# Data on B2PN (P-6m2): pressure and the resulting density

The density of B2PN (P-6m2) is to be brought to 2.527 g/cm³, within 0.020 g/cm³, by adjusting the pressure. Each setting is calculated with PBE+D3 using VASP. Calculations are available only at the following settings: 0, 1.5, 3, 4.5 and 6 GPa.

The first run, at 0 GPa, gives 2.193 g/cm³.

It is known that pressure raises the density. With the current value too low, the next run therefore uses 3 GPa and returns 2.393 g/cm³.

Drawing a straight line through the last two results gives about 5.0 GPa for the target. The run is made at 4.5 GPa, the nearest available setting, and yields 2.460 g/cm³.

The last two runs, joined by a straight line, point to about 6.0 GPa. The nearest setting that can be used is 6 GPa, giving 2.519 g/cm³.

This is within the tolerance, and the search ends after four runs.